This example asks at which thickness of a film with (100) faces the density of states near the Fermi level of TaWSi2Ge2 (C2/m) equals 0.751 states/eV per atom, to within 0.020 states/eV per atom. We answer it by calculations in the unnamed plane-wave code with r2SCAN. The crystal structures were relaxed beforehand with PBE, a different method from the one used for these values. Calculations are available only at the following settings: 4.1, 8.2, 12.3 and 16.4 Å.

Our starting point is 16.4 Å, which gives 0.449 states/eV per atom. Since the first run already sat at one end of the range of settings and its value was too low, the remaining candidates all lie on one side of it. Of these, 8.2 Å comes next, and it gives 0.631 states/eV per atom.

The change was in the right direction but not large enough. So we move further, to 4.1 Å, which gives 0.763 states/eV per atom. This lies close enough to the target, and we stop here.